Calculations with PET-OMAD-S in UPET 0.3.1 are used to track down the share of Pt replaced by Pd at which the lattice parameter c of TiPt3Si3Ge (Pm) comes to 6.504 Å, allowing a margin of 0.020 Å. Runs are available at 0, 33.3, 66.7 and 100 % and at no other settings.

The first run, at 33.3 %, gives 6.182 Å. This result is below the target, and one run alone cannot show which way the setting should move, so the next run is made at 0 %, giving 6.147 Å. The last step went the wrong way, so the next run is made on the other side, at 66.7 %. It gives 6.354 Å. That moved in the right direction without quite getting there, and a run further on at 100 % gives 6.514 Å. With that, the target of 6.504 Å is met within the tolerance, and four runs turned out to be enough. An interpolation between the runs puts the point of exactly 6.504 Å at roughly 97.9 %.